Which of 15 crystals that contain oxygen has an effective electron mass of 0.311 mₑ, within 0.070 mₑ? The effective electron mass is calculated with WC in Quantum ESPRESSO, one candidate at a time. Before the search, the band gap of each candidate is known from previous calculations, as listed below.

| candidate | structure | band gap (eV) |
|---|---|---|
| Rb2TaNbO6 | Fm-3m | 1.7 |
| TiGeO3 | cubic perovskite | 2.0 |
| BaSrZrTiO6 | F-43m | 2.5 |
| LaScAl2O6 | R32 | 3.8 |
| AgPO3 | R3m | 1.1 |
| SrTiO3 | cubic perovskite | 1.9 |
| AlInO3 | R-3 | 2.6 |
| YVO4 | I4_1/amd | 2.9 |
| SiO2 | Ama2 | 5.8 |
| Y2VAsO8 | I-4m2 | 3.4 |
| ZrSO | half-Heusler | 1.1 |
| ScAlO3 | R-3c | 4.0 |
| GaInCu2O4 | P-3m1 | 0.5 |
| YAsO4 | I4_1/amd | 3.7 |
| ZnIn4CdO8 | F-43m | 1.1 |

Earlier results for crystals that contain oxygen show that those with a larger band gap mostly have a larger effective electron mass. This guides the choice of the next candidate.

The calculation for BaSrZrTiO6, the first candidate, gives 0.574 mₑ.

Too high, so we move to a smaller band gap. For TiGeO3, with 2.0 eV, the result is 0.274 mₑ.

Its value matches the target of 0.311 mₑ within the tolerance, so this is the crystal we were looking for.